Task: find the pressure that gave YTaO4 (P-4m2) a mean nearest-neighbour distance of 2.0920 Å, to within 0.0004 Å. The calculations were done with PBE in ABINIT. Runs could be carried out only at 0, 4, 8, 12 and 16 GPa, so the search was restricted to these settings.

A first run was made at 0 GPa. It gave 2.1002 Å. The result so far was too high. Since pressure usually brings the atoms closer together, the next run used 8 GPa, which gave 2.0952 Å. According to a straight line through the two latest points, the target lay near 13.1 GPa. A run at 12 GPa, as close to this as possible, gave 2.0934 Å. The linear estimate from the last two runs was about 15.1 GPa. The closest setting available was 16 GPa, and it gave 2.0922 Å. This fell within the tolerance, so the search was complete after four runs.